At which pressure does the lattice parameter a of CsLuBr2Cl2 (R3m) reach 4.9379 Å, within 0.0040 Å? We answer this with PBEsol calculations in GPAW. Runs can be performed at 0, 0.5, 1, 1.5 and 2 GPa, but not at any intermediate setting.

At 0.5 GPa, the first result is 4.9880 Å. So far the value is too high. We know that pressure usually shortens the lattice parameters, so the search continues with 1 GPa and obtains 4.9658 Å. A linear estimate from the last two results points to about 1.63 GPa, so we run at 1.5 GPa and obtain 4.9454 Å. Not far enough yet. Continuing to 2 GPa gives 4.9268 Å. Between the neighbouring settings 1.5 GPa and 2 GPa the result passes through 4.9379 Å, yet neither run falls within the tolerance. Of the two, 1.5 GPa is closer, giving 4.9454 Å. Interpolating linearly, we expect the target at roughly 1.70 GPa.

Below is a summary of every run so far, listed in the order they were done.

```
pressure (GPa),a (Å)
0.5,4.9880
1,4.9658
1.5,4.9454
2,4.9268
```